Calculations with PET-OMat-S in UPET 0.3.1 are used to find the biaxial strain in the (0001) plane at which the strain normal to the plane of AlGa5P6 (P3m1) matches 0.338 %, with a tolerance of 0.040 %. Runs were possible at -1, -0.5, +0.5 and +1 % only, and the discussion below is confined to these settings.

The first calculation, at +1 %, gives −0.372 %. At −0.5 %, the calculation gives 0.175 %. This setting was selected because the preceding value was too low and because a crystal that is stretched in a plane usually gets thinner across it. The straight line defined by the last two results crosses the target at roughly −0.95 %. The run at −1 %, the nearest setting, gives 0.358 %. As this value is within the tolerance of the target, the search is concluded, having required three runs in total.